Using VASP 6.6.1 and PBEsol, we sought the pressure at which the mean nearest-neighbour distance of ZrHfPb2O6 (P4/mmm) comes to 2.228 Å, with a tolerance of 0.001 Å. The calculations are limited to 0, 2, 4 and 6 GPa.

At 4 GPa, the starting value is 2.212 Å. 2 GPa is run next, because the value is too low and pressure usually brings the atoms closer together. It gives 2.220 Å. A straight line through the last two runs reaches the target near 0.0 GPa. The nearest available setting, 0 GPa, gives 2.228 Å. The target, 2.228 Å, is met within tolerance, and the search ends.